Among 12 films that contain silicon, one with an ionisation energy of 7.845 eV, within 0.100 eV, was sought. Candidates were calculated one after another with PBEsol in Quantum ESPRESSO.

The mean nearest-neighbour distance of each candidate was known from earlier calculations and is listed below.

| candidate | crystal structure | film | mean nearest-neighbour distance (Å) |
|---|---|---|---|
| CdAg2SiTe4(100) | I-42m | 9.4 Å | 2.60 |
| CdSiAs2(11-20) | R3m | 8.2 Å | 2.39 |
| SiGeN2O(100) | P2_1 | 9.6 Å | 1.68 |
| SiSnSO3(010) | – | 9 Å, S at the surface | 1.83 |
| TiSiGeC(11-20) | P3m1 | 7.3 Å | 2.04 |
| Si3GeO8(001) | Immm | 9.1 Å | 1.75 |
| SiGeO4(010) | Cmmm | 12.3 Å | 1.80 |
| SnSiO4(010) | P2_1/c | 4.6 Å | 1.76 |
| Si3Cl(111) | – | 9 Å, H-capped, Cl at the surface | 2.21 |
| Mg2Si(110) | antifluorite | 8.9 Å | 2.69 |
| Si2GeN4(010) | P2_1/m | 4.4 Å | 1.70 |
| Ge2SiN4(010) | P2_1/m | 4.5 Å | 1.73 |

The search drew on earlier results for films that contain silicon, in which a larger mean nearest-neighbour distance mostly coincided with a lower ionisation energy.

The first candidate was SnSiO4(010), with a calculated ionisation energy of 8.107 eV. The result lay above the target. The next candidate, SiSnSO3(010), had a larger mean nearest-neighbour distance (1.83 Å) and gave 5.514 eV. Below target, so the search moved to a smaller mean nearest-neighbour distance: SiGeO4(010) (1.80 Å) gave 7.810 eV. It matched 7.845 eV within the tolerance, which identified it as the crystal looked for. The search took three runs.